Finding the biaxial strain in its plane that gives GeTe (single layer) a chosen band gap

For GeTe (single layer), we search for the biaxial strain in its plane that brings the band gap to 0.96 eV, accepting any result within 0.01 eV. All runs use PBEsol in FLEUR. All calculations start from structures previously relaxed with r2SCAN. Runs are available at -1, 0, +1 and +2 % and at no other settings.

The first run, at 0 %, gives 0.94 eV. The value lies below the target. One point does not show the direction of change, so we try −1 % next and get 0.77 eV.

Because the last step moved the result away from the target, we go the other way, to +2 %. The result is 1.04 eV. Drawing a straight line through the last two points puts the target near +1.1 %. We run the closest available setting, +1 %, and obtain 0.99 eV. The search ends without a match. The target of 0.96 eV falls between the results of 0 % and +1 %, which are adjacent among the available settings, yet neither comes within the tolerance. Of the two, 0 % is closer, at 0.94 eV, and linear interpolation puts the target near +0.4 %.